# Searching crystals of two elements for a chosen phonon-limited resistivity at 300 K

Which of 10 crystals of two elements has a phonon-limited resistivity at 300 K of 23.0 μΩ cm, within 1.0 μΩ cm? We calculate the phonon-limited resistivity at 300 K for one candidate at a time with PBEsol in ABINIT. Each candidate's Fermi velocity, taken from earlier calculations:

| candidate | structure | mean Fermi velocity (×10⁵ m/s) |
|---|---|---|
| Hf2N | CdI2 type | 3.01 |
| CaCd | CsCl type | 7.04 |
| SnP | I4mm | 13.60 |
| PdSn2 | fluorite | 9.58 |
| In2Pd | antifluorite | 11.66 |
| YSn3 | Cu3Au type | 7.19 |
| Zr3Al | Cu3Au type | 3.41 |
| SnAs | rock salt | 15.09 |
| RhSn2 | fluorite | 8.35 |
| CaSi2 | CdI2 type | 6.50 |

Among crystals of two elements, those with a higher Fermi velocity mostly have a lower phonon-limited resistivity at 300 K, according to earlier results. The search follows this.

The first candidate is Hf2N. Its phonon-limited resistivity at 300 K comes out as 42.2 μΩ cm. The result exceeds the target, so a higher Fermi velocity is needed. PdSn2 has 9.58 ×10⁵ m/s and gives 11.6 μΩ cm. The last two results, joined by a straight line, point to a Fermi velocity of about 7.13 ×10⁵ m/s. Nearest among the remaining crystals is YSn3, with 7.19 ×10⁵ m/s. Its result is 22.8 μΩ cm. This crystal fits. No further candidate is needed.